We want to know at which strain along [001] under uniaxial stress the band gap of Mg3BN3 (P4/mmm) comes to 0.751 eV, allowing 0.008 eV either way. r2SCAN calculations in VASP will tell us. The available runs cover 0, +0.5, +1 and +1.5 %, and no other settings.

At 0 %, the first calculation gives 0.632 eV.

Our first run sat at the end of the range of settings, and its value came out too low. Only settings on one side remain, so we try +1 % next, which gives 0.728 eV.

The result moved the right way without reaching the target. A run further on, at +1.5 %, gives 0.769 eV.

So +1 % and +1.5 % bracket the target of 0.751 eV, yet neither result is close enough. The nearer one is +1.5 %, giving 0.769 eV. If we draw a straight line between the two results, it reaches the target at roughly +1.28 %.